Finding the biaxial strain in the (100) plane at which Y2MgGe2 (P4/mbm) reaches a target volume per atom

Find the biaxial strain in the (100) plane at which Y2MgGe2 (P4/mbm) has a volume per atom of 22.185 Å³, within 0.060 Å³. The runs use SevenNet-0 in SevenNet 0.13.0. The available settings are limited to -3, -1.5, 0, +1.5 and +3 %.

The first run, at 0 %, gives 22.666 Å³. With the value too high and given that stretching a crystal usually gives it more volume, the search moves to -1.5 %. Result: 22.397 Å³. A linear estimate gives about -2.7 %. The nearest setting that can be run is -3 %. It gives 22.159 Å³. This matches 22.185 Å³ within the tolerance, which ends the search.